Using PET-MAD-S 1.6+D3(BJ) in UPET, we calculate the minimum optical phonon frequency of 9 crystals with the wurtzite structure one by one until a value of 46 cm⁻¹, within 2 cm⁻¹, is found.

The following table gives the volume per atom for each candidate. All values come from earlier calculations.

```
candidate  volume per atom (Å³)
InP                        25.4
CdSe                       28.3
HgTe                       34.9
AlSb                       29.1
ZnS                        19.3
ZnSe                       22.4
ZnO                        11.7
InN                        15.4
ZnTe                       28.0
```

For crystals with the wurtzite structure, earlier results indicate that the minimum optical phonon frequency is mostly lower where the volume per atom is larger. The choice of candidates follows this trend.

Starting with ZnO, we obtain a minimum optical phonon frequency of 90 cm⁻¹.

The result lies above the target, and we therefore turn to a crystal with a larger volume per atom: ZnTe, whose volume per atom is 28.0 Å³. It gives 45 cm⁻¹.

This value lies within the tolerance of the target, so this crystal is the one we were looking for.